## Target density of KNaPbN2 (P-4m2) and the corresponding share of N replaced by P

For KNaPbN2 (P-4m2), the share of N replaced by P that brings the density to 4.7 g/cm³ within 0.1 g/cm³ was sought through calculations with PET-MAD-S 1.6 in UPET 0.3.1. Runs are restricted to the settings 0, 25, 50, 75 and 100 %.

A first run was made at 75 % and gave 3.7 g/cm³. As the value was too low and the direction of change was not yet known, a second run was made at 50 %. It gave 4.0 g/cm³. The change was in the correct direction but insufficient. A run at 25 %, further along, gave 4.4 g/cm³. A straight line through the last two runs reaches the target at about 6 %. The nearest available setting, 0 %, gave 4.7 g/cm³. The value agrees with the target of 4.7 g/cm³ within the tolerance, and the search was therefore stopped after four runs.